At what biaxial strain in the (001) plane does the density of Zr4In5Co2 (P2/m) reach 8.29 g/cm³ within 0.02 g/cm³? Runs with PBEsol in Quantum ESPRESSO 7.5 settle this. Calculations are available only at -1.5, 0, +1.5 and +3 %, so the answer must be chosen from these settings.

A first calculation at 0 % yields 8.13 g/cm³.

The value so far is too low. Since stretching a crystal usually lowers its density, the next run uses -1.5 %, which gives 8.28 g/cm³. This agrees with the target of 8.29 g/cm³ within the tolerance, so the search ends after two runs.